Here the biaxial strain in the (001) plane is varied until the calculated density of ZnSiN2 (Pna2_1) lies within 0.006 g/cm³ of 5.110 g/cm³. All runs use PBE+D3(BJ)+U in VASP. Runs are possible only at the following settings: -0.5, 0, +0.5 and +1 %.

The initial run is made at 0 % and returns 5.070 g/cm³. The latest result is too low. The next setting is taken from the side indicated by the fact that stretching a crystal usually lowers its density, so the search proceeds to -0.5 %, where the value is 5.110 g/cm³. With this, the target of 5.110 g/cm³ is met within the tolerance, and no further runs are needed.